Among 12 crystals that contain magnesium, we look for a formation energy of −0.5977 eV/atom, with a tolerance of 0.0300 eV/atom. The formation energy is calculated with LDA in CP2K, one crystal after another. The mean nearest-neighbour distance of each candidate is known from previous calculations and is given in the table.

| candidate | structure | mean nearest-neighbour distance (Å) |
|---|---|---|
| MgSe | wurtzite | 2.563 |
| MgHgS2 | R3m | 2.466 |
| MgIn4CuS8 | F-43m | 2.423 |
| Mg2ZnCuO4 | Pmmm | 2.082 |
| MgZn2S3 | P3m1 | 2.317 |
| Mg6CdTe4Se3 | R3m | 2.657 |
| Mg2Zn2TeS3 | Amm2 | 2.394 |
| Mg3Cd3Te5Se | Cm | 2.721 |
| Y2MgNiCu | Cmmm | 2.685 |
| MgCdI2Br2 | Pmm2 | 2.637 |
| MgCdSe2 | P3m1 | 2.581 |
| Mg2ZnCdTe4 | P3m1 | 2.715 |

Earlier results for crystals that contain magnesium show that those with a larger mean nearest-neighbour distance mostly have a higher formation energy. This guides the choice of candidates. We start with Mg2Zn2TeS3, which gives −0.9731 eV/atom. The result is below the target. Next is MgSe, with a larger mean nearest-neighbour distance of 2.563 Å, which gives −1.1763 eV/atom. This goes against the rule of thumb, since MgSe moved away from the target. The mean nearest-neighbour distance is clearly not the only factor, and the search goes on. We need a higher value, so we choose Mg3Cd3Te5Se with its larger mean nearest-neighbour distance of 2.721 Å. It gives −0.6231 eV/atom. That meets the target: Mg3Cd3Te5Se, with −0.6231 eV/atom, found after three runs.